# Matching a wanted minimum direct gap among crystals of three elements

Using AM05 in VASP, we calculate the minimum direct gap of 12 crystals of three elements one by one until one reaches 1.570 eV within 0.100 eV.

Known volume per atom of the candidates, from earlier calculations:

| candidate | structure | volume per atom (Å³) |
|---|---|---|
| PbZrO3 | cubic perovskite | 14.2 |
| HfTiO4 | Pmc2_1 | 18.4 |
| HfSiO4 | Cmmm | 10.1 |
| Al3SbAs2 | I-4m2 | 25.0 |
| Y2Ga3N5 | R-3m | 11.3 |
| Sc4GaN5 | R-3m | 10.8 |
| Lu2MgSe4 | spinel | 26.4 |
| SrMgSe2 | P4/mmm | 26.0 |
| Cs2PbO3 | Cmcm | 22.7 |
| TiSiO4 | F-43m | 20.6 |
| KZnF3 | cubic perovskite | 13.6 |
| Zn3Te2Se | P3m1 | 26.3 |

Earlier results show that for crystals of three elements the volume per atom and the minimum direct gap mostly move in opposite directions: a larger volume per atom, a smaller minimum direct gap. The choice follows this rule. Run 1, TiSiO4: 4.272 eV. This is too high, so next is a crystal with a larger volume per atom: Lu2MgSe4, with 26.4 Å³. It gives 1.408 eV. The last two results, joined by a straight line, point to a volume per atom near 26.1 Å³. Among those left, SrMgSe2 at 26.0 Å³ is closest, and it gives 0.907 eV. SrMgSe2 goes against the expected trend and lands further from the target, so more than volume per atom matters here. The search continues. Since the value is too low, we pick Cs2PbO3, whose volume per atom is smaller at 22.7 Å³. The result is 1.555 eV. With the target, 1.570 eV, met, this is the crystal sought. The search ends after four runs.